Problem: find the biaxial strain in the (10-10) plane for which the volume per atom of Li2TaNbO6 (R3) equals 11.44 Å³ within a tolerance of 0.02 Å³. Calculations use PBEsol in VASP. Consider only 0, +0.75, +1.5 and +2.25 %, since runs at any other setting are not possible here.

The first run, at 0 %, gives 11.08 Å³. With the value too low, the next setting is chosen on the side indicated by the fact that stretching a crystal usually gives it more volume. This is +0.75 %, and the result is 11.19 Å³.

Drawing a straight line through the last two results puts the target near +2.45 %. The closest setting available is +2.25 %. It gives 11.43 Å³. The tolerance is satisfied, and the search is complete.